# Locating the biaxial strain in the (100) plane at which AlB2N3 (I-4m2) attains a given strain normal to the plane

The task is to find the biaxial strain in the (100) plane that brings the strain normal to the plane of AlB2N3 (I-4m2) to -0.34 % within 0.03 %. To this end, calculations were performed with PET-OMat-S in UPET. It should be noted that results can be obtained only at -1, -0.5, +0.5 and +1 %.

The initial run was made at -0.5 % and produced 0.12 %.

The value obtained so far is too high. Since a crystal that is stretched in a plane usually gets thinner across it, the next run was made at +1 %, which gives -0.33 %. This value agrees with the target of -0.34 % within the tolerance, and the search ends here.